**Biaxial strain in the (001) plane required for a given minimum direct gap in Al4As3P (Pmm2)**

The search determines the biaxial strain in the (001) plane at which the minimum direct gap of Al4As3P (Pmm2) reaches 1.467 eV to within 0.008 eV, using RPBE calculations in VASP 6.6.1. Values exist only at 0, +0.75, +1.5 and +2.25 %, with no intermediate settings.

The search starts at 0 %, with 1.561 eV. The next run uses +1.5 % and gives 1.472 eV. It lies on the only remaining side, because the first run, at an extreme setting, was too high. This is within the tolerance of the target, and the search ends.